# Finding a wanted shear modulus among crystals that contain nitrogen

This search asks which of 10 crystals that contain nitrogen has a shear modulus of 61 GPa to within 5 GPa. Candidates are calculated one by one with PBEsol, using VASP. Here are the volumes per atom of the candidates, from calculations done before.

| candidate | structure | volume per atom (Å³) |
|---|---|---|
| Fe3NiN | Pm-3m | 10.23 |
| La4AsN3 | Pm-3m | 21.03 |
| HfTi2CN2 | I4/mmm | 10.36 |
| HfTiN | Cmmm | 13.52 |
| Mg3SiGe2N6 | P31m | 11.58 |
| Al2GaIn3N6 | P3m1 | 13.07 |
| Al2GaInN4 | P-42m | 11.83 |
| YScN2 | R3m | 16.01 |
| Al2PN | P-4m2 | 14.76 |
| Si5SnN8 | F-43m | 9.08 |

The choice is guided by a trend seen in earlier results for crystals that contain nitrogen: a larger volume per atom mostly means a lower shear modulus.

We start with Al2GaInN4, which gives 93 GPa. We need a lower value, so we choose HfTiN with its larger volume per atom of 13.52 Å³. It gives 121 GPa. The result for HfTiN moved away from the target, against the rule of thumb. So the volume per atom is not all that counts. We continue the search. We need a lower value, so we choose YScN2 with its larger volume per atom of 16.01 Å³. It gives 33 GPa. A straight line through the last two results puts the target at a volume per atom of about 15.22 Å³. Of the crystals left, Al2PN comes nearest, at 14.76 Å³, and gives 59 GPa. The search ends with Al2PN, which gives 59 GPa. This took four runs.